### Target lattice parameter a for ReMoS4 (single layer): search over share of S replaced by Se

At which share of S replaced by Se does the lattice parameter a of ReMoS4 (single layer) come to 3.1906 Å, within 0.0050 Å? Calculations with PBEsol in VASP are used to answer this. Calculations are available only at the following settings: 0, 12.5, 50, 75 and 100 %.

Run 1 is made at 50 % and gives 3.1301 Å. The result falls short of the target. To establish the direction, a second run is made at 12.5 %. It gives 3.1236 Å. The last change moved away from the target. The next run is therefore made at 100 %, in the opposite direction, and gives 3.1891 Å. This is within the tolerance, and the search was stopped after three runs.